Here, PBE+D3(BJ) calculations in GPAW locate the biaxial strain in the (0001) plane that gives WMoSe3S (P3m1) a density of 7.70 g/cm³ to within 0.03 g/cm³. Runs are possible at -2, -1, 0, +1 and +2 % only.

Starting at 0 %, the calculation gives 7.95 g/cm³. The value so far is too high. Since stretching a crystal usually lowers its density, the search moves to +1 %, which gives 7.82 g/cm³. By a linear estimate from the last two runs, the target lies at about +1.9 %. At the nearest setting, +2 %, the result is 7.70 g/cm³. This result is close enough to 7.70 g/cm³, and the search ends after three runs.